For GaAlAs2 (P-4m2), the bulk modulus depends on the share of As replaced by P. The search seeks a bulk modulus of 75 GPa, within 1 GPa. The calculations use UPET with PET-OMat-S. Calculations are available only at 0, 25, 50, 75 and 100 %.

A first calculation at 0 % yields 63 GPa. A result that is too low at an extreme setting leaves settings on one side only. The search therefore continued with 50 %. This run gave 70 GPa.

The last two runs define a straight line. It meets the target at about 86 %. The next run is at 75 %, the nearest setting. The result is 75 GPa. This is close enough to the target. The search took three runs in all.